This memo sets out a search for the pressure giving Si2Ge2Sn (R3m) a band gap of 0.583 eV within 0.010 eV, using r2SCANh calculations in VASP 6.6.1. All structures were first relaxed at the PBE level. For this study, calculations are possible at 0, 1, 2 and 4 GPa and at no other setting.

At 1 GPa the result is 0.550 eV.

Too low, and the direction is not yet known, so a second point was taken at 0 GPa, giving 0.452 eV.

Wrong direction: the next run was therefore at 4 GPa, on the opposite side, and gives 0.723 eV.

On a linear estimate the target lies at roughly 1.9 GPa, so the next run was at 2 GPa. It gives 0.617 eV.

The target of 0.583 eV falls between the results for the neighbouring settings 1 GPa and 2 GPa. Neither is within tolerance, so the search closes with no setting found. The best available is 1 GPa at 0.550 eV, and a straight-line estimate puts the target near 1.5 GPa.

A complete record of the runs, in order of execution, is given in the table below.

| pressure (GPa) | band gap (eV) |
|---|---|
| 1 | 0.550 |
| 0 | 0.452 |
| 4 | 0.723 |
| 2 | 0.617 |